# Progress on adjusting strain along [11-20] under uniaxial stress to bring the volume per atom of ScGaN2 (R-3m) to a target value

At which strain along [11-20] under uniaxial stress does ScGaN2 (R-3m) reach a volume per atom of 10.84 Å³, within 0.01 Å³? We settle this with SevenNet-l3i5 calculations done in SevenNet 0.13.0. The available settings are -3, -1.5, 0, +1.5 and +3 %, and any answer must come from this list.

At -3 %, the starting point, the result is 10.62 Å³. Our current value was too low. Physics helps here: stretching a crystal usually gives it more volume. That fixes the side of the next setting, -1.5 %, and the run there gave 10.67 Å³. Taking a straight line through the last two runs, we expect the target near +3.6 %. The run at +3 %, the nearest setting available, gives 10.84 Å³. The value is within the tolerance, and we stopped the search at this point, after three runs in total.